The aim is to find the pressure at which the lattice parameter a of LuTaO4 (P-4m2) equals 3.4953 Å to within 0.0030 Å. Calculations were performed with PBEsol in GPAW. Calculations are available only at 0, 5, 10 and 15 GPa.

At 0 GPa, the first calculation yields 3.5379 Å. The value obtained so far is too high, and pressure usually shortens the lattice parameters. The search therefore moved to 5 GPa, where the result is 3.5164 Å.

A straight line through the last two runs reaches the target at about 9.9 GPa. The nearest available setting is 10 GPa, which gives 3.4968 Å. This value lies within the tolerance of the target, and the search stops here.

The complete set of runs, in the order performed, is given in the following table.

| pressure (GPa) | a (Å) |
|---|---|
| 0 | 3.5379 |
| 5 | 3.5164 |
| 10 | 3.4968 |